Which of 12 crystals that contain nickel had a basal-plane phonon-limited resistivity at 300 K of 6.04 μΩ cm, within 1.00 μΩ cm? To find out, we calculated the basal-plane phonon-limited resistivity at 300 K of one candidate at a time, using r2SCAN in the unnamed plane-wave code.

The following table shows the Drude plasma energy for each candidate, taken from earlier calculations.

```
candidate           Drude plasma energy (eV)
Al3NiIrRu (P3m1)                       4.563
HfNi2Si2 (I4/mmm)                      5.502
Sr2NiCuSb2 (P-6m2)                     3.153
Al3CoNi2 (P-3m1)                       5.666
SrNi2Ge2 (I4/mmm)                      5.181
Al3NiIrRu (P4mm)                       4.662
Ni3CuSn2 (P6/mmm)                      4.626
InNi3Sn2 (P6/mmm)                      4.479
In3NiPd (P3m1)                         5.399
Al3NiCuIr (P4mm)                       4.547
NiIrGe (P4/nmm)                        3.667
In3NiCu (P3m1)                         5.688
```

Among crystals that contain nickel, a higher Drude plasma energy had mostly gone together with a lower basal-plane phonon-limited resistivity at 300 K in earlier results. This pattern helped us decide which candidate to try. We began with InNi3Sn2 and obtained a basal-plane phonon-limited resistivity at 300 K of 18.88 μΩ cm. The result was above the target. We therefore picked SrNi2Ge2, with a higher Drude plasma energy of 5.181 eV, and got 42.84 μΩ cm. Here the rule of thumb failed: the result for SrNi2Ge2 was further from the target than before. Other things besides the Drude plasma energy played a part, so we went on. We were above the target. Following the rule of thumb, we tried In3NiCu, whose Drude plasma energy of 5.688 eV is higher. The result was 6.24 μΩ cm. Its result fell within the tolerance of the target, and we ended the search after three runs.